# A search through crystals of space group R3m for a wanted value of minimum optical phonon frequency

We look for a crystal with a minimum optical phonon frequency of 45.59 cm⁻¹, give or take 3.00 cm⁻¹, among 13 crystals of space group R3m. The calculations use PET-OMat-S in UPET and are done for one candidate at a time. From earlier calculations we already know the bulk modulus of every candidate. These values are collected in the following table.

| candidate | bulk modulus (GPa) |
|---|---|
| Ga4InP5 | 71.3 |
| Sc2AlGaN4 | 202.9 |
| Al2NiCu4 | 126.8 |
| Mg5Hg2TeS6 | 49.1 |
| Al4HgAs4Se | 61.6 |
| Mg4Cu4Se3S5 | 58.8 |
| GaBN2 | 226.6 |
| CdSnSbP | 36.9 |
| Ni2PdPt | 198.4 |
| Co2NiRuSi8 | 149.8 |
| Sc2AlIn2N5 | 187.0 |
| AlIn6Sb5As2 | 40.5 |
| Ga7Sb3P4 | 56.7 |

For crystals of space group R3m, earlier results suggest that the minimum optical phonon frequency tends to be higher when the bulk modulus is higher. We let this guide the search.

Starting with Ga7Sb3P4, we find a minimum optical phonon frequency of 29.88 cm⁻¹. The result is below the target. The next candidate should have a higher bulk modulus, so we take Ga4InP5 (71.3 GPa) and obtain 46.85 cm⁻¹. This is the crystal we were looking for, so the search ends after two runs.